**Finding the share of Br replaced by Cl at which CsScBr3 (cubic perovskite) reaches a given mean nearest-neighbour distance**

The problem is to find the share of Br replaced by Cl at which the mean nearest-neighbour distance of CsScBr3 (cubic perovskite) reaches 2.7343 Å, within 0.0080 Å. Calculations with PBEsol in GPAW are used to answer it. Only the settings 0, 33.3, 66.7 and 100 % may be used for runs. Intermediate values are not accessible.

The calculation at 33.3 %, our starting point, gives 2.8197 Å. This value is too high. One run alone cannot show which way to go, so we next calculate at 100 %, with the result 2.7382 Å. The result therefore meets the target within the tolerance. In total, two runs were needed.